# Adjusting the thickness of a film with (100) faces to reach a set mean nearest-neighbour distance in InAlN2 (Pna2_1)

The aim was to find the thickness of a film with (100) faces for which InAlN2 (Pna2_1) has a mean nearest-neighbour distance of 1.907 Å, to a tolerance of 0.003 Å. Calculations were carried out with PET-OMat-S in UPET. Runs are available at 5.7, 8.6, 11.4 and 14.3 Å and at no other settings.

The first run was performed at 11.4 Å and gave 1.923 Å. The result lies above the target. To establish the trend, a second point was calculated at 5.7 Å, giving 1.878 Å. The target is enclosed by the results at 5.7 Å and 11.4 Å. The intermediate setting 8.6 Å was therefore calculated and returned 1.907 Å. The result is within the tolerance, and no further runs were needed. In total the search took three runs.